The question here is at which strain along [001] under uniaxial stress the minimum direct gap of Al3Ga2In2P7 (I-4m2) reaches 1.38 eV, within 0.01 eV. I answer it with calculations using PBEsol in VASP. Runs are possible only at the following settings: -3, -2, -1 and 0 %.

At -3 % the result is 1.34 eV. The starting point was the extreme setting, and the value it produced was too low. Because no setting lies further out, the remaining candidates are all on one side. Running -2 % gives 1.40 eV. Result: no suitable setting. -3 % and -2 % are adjacent, and the target of 1.38 eV falls between their values, though neither is within the tolerance. Of the two, -2 % is closer, giving 1.40 eV. Linear interpolation suggests the target would be met at about -2.3 %.